Using revPBE+D3(BJ) in GPAW, we calculate the minimum direct gap of 10 crystals of four elements one by one until one reaches 0.951 eV within 0.040 eV. All calculations use structures relaxed with PBE+D3(BJ).

Known mean atomic masses of the candidates:

```
candidate	structure	mean atomic mass (u)
CaCdH4O4	P2/m	22
BiSb3Te3S3	Cm	105
GeSnSe3S	Cm	77
BiSbTeSe2	R3m	123
LiSbBr2F2	P4mm	54
Ga2In2SeS3	P3m1	68
AgAsH4O4	P2/m	25
AlBPN	P-6m2	21
Sb2TeSeS	R3m	96
InAgH4O4	P2/m	29
```

Among crystals of four elements, a higher mean atomic mass has mostly gone with a smaller minimum direct gap in earlier results, and the choice follows this.

BiSbTeSe2 comes first and gives 0.169 eV. Too low. We move to a lower mean atomic mass and take Sb2TeSeS (96 u), which gives 0.584 eV. The last two results, joined by a straight line, point to a mean atomic mass near 72 u. Among those left, Ga2In2SeS3 at 68 u is closest, and it gives 0.952 eV. This is the crystal that was looked for, and the search ends.